Target: a band gap of 0.7 eV, within 0.1 eV. Candidates: 10 crystals that contain lead. Method: r2SCAN in VASP, one candidate at a time. The following table gives the known formation energy of the candidates. All values are from earlier calculations.

```
candidate	structure	formation energy (eV/atom)
SrHf2PbO6	Fm-3m	-3.28
V3Pb	P6_3/mmc	0.16
Rb2SnPbF6	P4/mmm	-2.61
Cs2SnPbF6	P4/mmm	-2.66
FePb2	I4/mcm	0.27
LaCoPb2	Cmcm	-0.25
Ca3Hf3Pb2C2	P-4m2	-0.36
SrZr2PbO6	Cmmm	-3.19
Pb4TeS3	Pm-3m	-0.57
Pb2SeS	Pmn2_1	-0.67
```

The search relies on a rule for crystals that contain lead. From earlier results, those with a higher formation energy mostly show a smaller band gap.

First we calculate LaCoPb2. The band gap is 0.0 eV. Too low. We pick a candidate with a lower formation energy, Pb2SeS (−0.67 eV/atom). The result is 0.7 eV. The search is complete. This is the crystal it was looking for.